A search among crystals that contain chlorine for a crystal with a given elastic constant C33

This search looks among 8 crystals that contain chlorine for one whose elastic constant C33 is 24.18 GPa within 0.20 GPa, calculating candidates one by one with r2SCAN+rVV10 in the unnamed plane-wave code.

Values of the mean nearest-neighbour distance from earlier calculations are available for all candidates and appear in the table that follows.

```
candidate	mean nearest-neighbour distance (Å)
MnCl2 (R-3m)	2.528
Cs2TiBr3Cl3 (R3m)	2.701
CdCl2 (R-3m)	2.637
NiCl2 (R-3m)	2.389
TiAsCl (P3m1)	2.504
ZnCl2 (R-3m)	2.454
CoCl2 (R-3m)	2.428
PbCl2 (P3m1)	2.910
```

Earlier results for crystals that contain chlorine show that those with a larger mean nearest-neighbour distance mostly have a lower elastic constant C33, and this guided the choice of candidates.

For the first candidate, CoCl2, the calculation gives 29.61 GPa. This is too high, so a crystal with a larger mean nearest-neighbour distance comes next: MnCl2, whose mean nearest-neighbour distance is 2.528 Å. It gives 26.10 GPa. A straight line through the last two results puts the target at a mean nearest-neighbour distance of about 2.583 Å. Of the remaining candidates, CdCl2 comes closest (2.637 Å), and it gives 24.32 GPa. Since this result lies within the tolerance, the crystal is the one sought, and no further candidates were needed.